This entry documents a search among 10 crystals of space group P4/mmm for a volume per atom of 35.53 Å³ (tolerance 1.00 Å³), evaluating candidates individually with PET-OMat-S+D3(BJ) in UPET 0.3.1.

Listed below is the mean atomic mass of each candidate, which is known beforehand.

| candidate | mean atomic mass (u) |
|---|---|
| CsRbPb2Br6 | 111 |
| Rb5PH2 | 58 |
| BaCaZr2O6 | 46 |
| CsRbPb2Cl6 | 85 |
| Cs2SnPbBr6 | 107 |
| KLaSn2O6 | 51 |
| HfSnO4 | 60 |
| Rb3HI2 | 85 |
| YSc2AlN4 | 33 |
| SrCaH4 | 22 |

The choice of candidate is guided by earlier results for crystals of space group P4/mmm: where the mean atomic mass is higher, the volume per atom is mostly larger as well. The first candidate is HfSnO4, with a volume per atom of 10.97 Å³. This result is too low. A crystal with a higher mean atomic mass is therefore next. This is CsRbPb2Br6, with a mean atomic mass of 111 u. It gives 41.38 Å³. The straight line through the two most recent results reaches the target at a mean atomic mass of about 101 u. Cs2SnPbBr6, whose mean atomic mass of 107 u is nearest, yields 40.59 Å³. To bring the result down, a crystal with a lower mean atomic mass is chosen, namely CsRbPb2Cl6 at 85 u, and it yields 36.14 Å³. The search therefore ends with this crystal, having required four runs in total.